## Screening crystals that contain sulfur by Young's modulus

A Young's modulus of 14 GPa, within 3 GPa, is wanted from one of 10 crystals that contain sulfur. Calculations with CHGNet 0.3.0 in the chgnet package test the candidates one after another.

Earlier calculations give the volume per atom of each candidate:

| candidate | structure | volume per atom (Å³) |
|---|---|---|
| MoTeS | F-43m | 22.40 |
| Zn2SeS | P-4m2 | 21.79 |
| SnSO | P2_13 | 16.20 |
| TaSO | Cmmm | 15.41 |
| LaS | rock salt | 25.37 |
| MgS | wurtzite | 23.14 |
| Mn2SeSO8 | Amm2 | 13.28 |
| CdS | zinc blende | 26.20 |
| Mg2CrSO8 | Amm2 | 11.98 |
| Mg2Cd3S5 | I-4m2 | 24.98 |

For crystals that contain sulfur, earlier results show that a larger volume per atom mostly goes with a lower Young's modulus. This guides the choice.

1. The first candidate is TaSO. Its Young's modulus comes out as 99 GPa.
2. We need to come down, so we choose CdS, whose volume per atom is larger, at 26.20 Å³. This gives 16 GPa.

So this crystal is the one. The search took two runs.